Goal: among 16 crystals that contain gallium, find one whose mean nearest-neighbour distance is 2.4849 Å within 0.0300 Å. Method: AM05 calculations in SIESTA 5.4.2, one candidate after another. We already know the mean atomic mass of each candidate. These values are listed here.

```
candidate           mean atomic mass (u)
Ga4InAs2P3 (R3m)                    63.6
Al2Ga5InSb2P6 (Pm)                  59.2
GaP (R-3m)                          50.3
Sc3Ga2InN6 (Cm)                     39.4
GaCo3N (Pm-3m)                      52.1
GaH3 (Fd-3m)                        18.2
GaN (wurtzite)                      41.9
LiMgGa2Ge2 (P3m1)                   52.7
AlGa3SbAs3 (Cm)                     72.8
ScGa3O6 (R3)                        35.0
Zn3GaN (Pm-3m)                      56.0
BaGa2Te4 (Cccm)                    112.5
AlGaIn4N6 (P3)                      53.3
GaAs (zinc blende)                  72.3
NaGa4 (I4/mmm)                      60.4
YScGaN3 (P3m1)                      40.9
```

To decide which candidate to try, we use what is known about crystals that contain gallium. Earlier results show that those with a higher mean atomic mass mostly have a larger mean nearest-neighbour distance.

Starting with GaN, we obtain 1.9532 Å. This is too low, so the next candidate should have a higher mean atomic mass. We take AlGa3SbAs3, whose mean atomic mass is 72.8 u. It gives 2.4919 Å. The value is within the tolerance. This crystal is therefore the one sought, and the search ends after two runs.